This entry searches for the biaxial strain in the (0001) plane at which AlGa2In3P6 (P31m) has a mean nearest-neighbour distance of 2.3972 Å, within 0.0020 Å. All runs use PBEsol in the unnamed plane-wave code. Runs are available only at -2, -1, 0, +1 and +2 %.

The first run is at 0 %. It gives 2.4069 Å.

The value so far is too high. Since stretching a crystal usually moves its atoms apart, the next setting is −2 %. It gives 2.3891 Å.

By a straight line through the last two results, the target lies near −1.1 %. So the next run is at −1 %. It gives 2.3980 Å.

This is within the tolerance. The search ends.